The search covers 12 crystals that contain nickel, with a target mean nearest-neighbour distance of 2.5404 Å and a tolerance of 0.0050 Å. The mean nearest-neighbour distance of one candidate at a time is calculated with EAM in LAMMPS.

The candidates and their known mean atomic mass are as follows.

```
candidate           mean atomic mass (u)
FeCoNiCu (Pmn2_1)                     59
FeNi3 (Pmmm)                          58
Co4NiCu5Pt2 (Pmm2)                    84
FeNi7 (Cmmm)                          58
Ni2Pd (P-6m2)                         75
Fe3Co2Ni (Cmmm)                       57
Fe2NiPdPt2 (Cm)                      111
Ni9PdPt2 (P4/mmm)                     85
NiPd (P-3m1)                          83
NiPd (WC type)                        83
FeNi6 (C2/m)                          58
FeNi3 (Pmmn)                          58
```

As a guide, earlier data on crystals that contain nickel show that the mean nearest-neighbour distance is mostly larger for those whose mean atomic mass is higher.

1. For Fe3Co2Ni, the first candidate, the mean nearest-neighbour distance comes out as 2.4569 Å.
2. The result is too low. The next candidate, NiPd (P-3m1), has a higher mean atomic mass (83 u) and gives 2.5658 Å.
3. A linear estimate based on the last two results points to a mean atomic mass of about 77 u, and Ni2Pd, the nearest remaining candidate at 75 u, yields 2.5526 Å.
4. Since the value exceeds the target, a crystal with a lower mean atomic mass is chosen next. This is FeCoNiCu, at 59 u, which gives 2.4940 Å.

The search ends without a match. From the results so far and the rule that guided the search, the wanted crystal should have a mean atomic mass between 59 u and 75 u, but none of the untried candidates lies in that interval. The closest result was that of Ni2Pd, at 2.5526 Å.